**How to set the biaxial strain in the (001) plane so that Li6ZnO4 (P4_2/nmc) reaches a chosen minimum direct gap**

At what biaxial strain in the (001) plane does Li6ZnO4 (P4_2/nmc) reach a minimum direct gap of 5.31 eV, to within 0.01 eV? Calculations with HSE06@PBE in GPAW 26.7.0 can settle this. The crystal structures were relaxed beforehand with PBE, not with the method used for these values. You can't pick an arbitrary value here. Runs are possible only at 0, +0.5, +1 and +1.5 %.

The run at +1.5 % is the starting point, and it yields 5.16 eV. The first run already used the setting at the end of the range, and the value came out too low. That leaves only the settings on one side to try, so the next run was +0.5 %. It gave 5.26 eV. From the last two results, a straight line hits the target at roughly 0.00 %. The nearest setting, 0 %, gives 5.32 eV. That meets the target within the tolerance, and the search ends here.

The table below lists every run from above in the order it was carried out.

```
strain (%),minimum direct gap (eV)
1.5,5.16
0.5,5.26
0,5.32
```